There are 9 crystals that contain indium to choose from. We want one whose band gap is 0.67 eV, to within 0.09 eV. The band gap is calculated for each candidate in turn, with ABINIT at the PBEsol level. For all candidates, the mean atomic mass is known in advance:

```
candidate      structure  mean atomic mass (u)
InAuO             P4/mmm                   109
In2PbO4             Ama2                    72
Sc3In2N5            Immm                    43
Al2GaIn2As2P3         Pm                    60
YAl2InO6              R3                    35
In5AsP4             Imm2                    77
GaIn2BiO6             R3                    60
Al2GaInSbAsP2         Cm                    62
GaIn4P5             Imm2                    68
```

For crystals that contain indium, earlier results link mean atomic mass and band gap. As the mean atomic mass rises, the band gap usually falls. The choice follows that link.

First up is Al2GaInSbAsP2, with a band gap of 0.00 eV. This is too low. So we pick a crystal with a lower mean atomic mass: Sc3In2N5, at 43 u. It gives 1.09 eV. The result is above the target. The next candidate should have a higher mean atomic mass. We take Al2GaIn2As2P3, whose mean atomic mass is 60 u, and get 0.62 eV. The result is close enough to the target. So this crystal is the one we wanted.